For BeO (wurtzite), we search for the pressure that brings the longitudinal speed of sound to 12.287 km/s within 0.020 km/s. Each run is a PBEsol calculation in VASP. The choice is limited to 0, 3, 6 and 12 GPa. Runs at other settings are not possible.

The search begins at 6 GPa, with a result of 12.071 km/s.
This is too low, and one run does not tell us which way to go, so a second run is made at 0 GPa. It gives 11.841 km/s.
A linear estimate from the last two runs puts the target near 11.6 GPa. We run at 12 GPa, the closest setting available, and get 12.278 km/s.
The search stops at 12 GPa, where the result of 12.278 km/s meets the target. It took three runs in all.